Tuning the volume per atom of SrBiAsO6 (P312) by adjusting the biaxial strain in the (0001) plane

Which biaxial strain in the (0001) plane gives SrBiAsO6 (P312) a volume per atom of 14.342 Å³, within 0.040 Å³? To find out, we ran HSE06 calculations in the unnamed plane-wave code at several settings. We were able to run the calculations at -2.4, -1.2, 0, +1.2 and +2.4 %, and at no other settings.

The first run, at 0 %, gives 14.140 Å³. With the value too low, the choice of the next setting follows from the fact that stretching a crystal usually gives it more volume. Accordingly, +1.2 % is tried next, and it yields 14.332 Å³. This lies within the tolerance, which completes the search.